We look for an electron affinity of 2.3 eV, within 0.1 eV, among 9 films that contain oxygen. The electron affinity is calculated with r2SCAN in GPAW 26.7.0, one candidate at a time. We already know the band gap of each candidate from earlier calculations:

```
candidate      crystal structure    film  band gap (eV)
Cd2Sn3O8(100)               C2/m  10.6 Å            2.3
AgReO4(001)               I4_1/a   5.7 Å            2.3
ZnSn2O3(100)                C2/m   8.9 Å            2.2
CdO(110)             zinc blende  10.8 Å            0.6
GeSnO4(010)                 Cmmm  13.3 Å            1.6
Nb2O5(110)                  C2/m  11.0 Å            2.8
ZrGeO4(010)                 Cmmm  13.4 Å            1.8
KBrO3(11-20)                 R3m  11.9 Å            4.4
Si2N2O(010)               Cmc2_1  11.1 Å            3.7
```

Earlier results for films that contain oxygen link the two properties the opposite way: a larger band gap mostly comes with a smaller electron affinity. This holds for films that contain oxygen, and we use it to guide the choice.

We start with CdO(110). The result is 5.2 eV. Too high. The next candidate should have a larger band gap. We choose Nb2O5(110), whose band gap is 2.8 eV, and get 4.2 eV. The result is too high. We move to a larger band gap and take KBrO3(11-20) (4.4 eV). It gives 2.3 eV. It meets the target within the tolerance. We have found our crystal.